The question is this. Which of 14 crystals that contain cadmium has an effective electron mass of 1.634 mₑ, within 0.030 mₑ? The effective electron mass is calculated for one candidate at a time, with PBE in Quantum ESPRESSO. The table below gives the band gap of each candidate, taken from earlier calculations.

| candidate | band gap (eV) |
|---|---|
| CdPb3F8 (Pm-3m) | 4.1 |
| Ga2Cd3SnO8 (Cm) | 0.4 |
| CsCdIF2 (Pmmm) | 2.2 |
| MgCd3S4 (P-4m2) | 1.4 |
| Mn2CdO4 (Fddd) | 0.9 |
| Mg2ZnCdSe4 (Pm) | 1.5 |
| CdPb4Se5 (I-4m2) | 0.8 |
| KCdCO3F (P-6m2) | 1.8 |
| MgZn3Cd2O6 (P31m) | 0.7 |
| Cs2CdAu4S4 (Ibam) | 2.1 |
| CdSnS3 (R-3) | 0.3 |
| Mg2ZnCdS4 (I-42m) | 2.3 |
| MgAl4CdO8 (F-43m) | 3.5 |
| MgZn3Cd3O7 (Cm) | 0.3 |

Earlier results for crystals that contain cadmium show a pattern. Those with a larger band gap mostly have a larger effective electron mass. This guides the choice of candidates.

A first calculation, for MgZn3Cd3O7, gives an effective electron mass of 0.095 mₑ. The value is too low. A larger band gap is called for, so CdPb3F8 comes next (4.1 eV). The result is 1.630 mₑ. This crystal meets the requirement, and the search ends.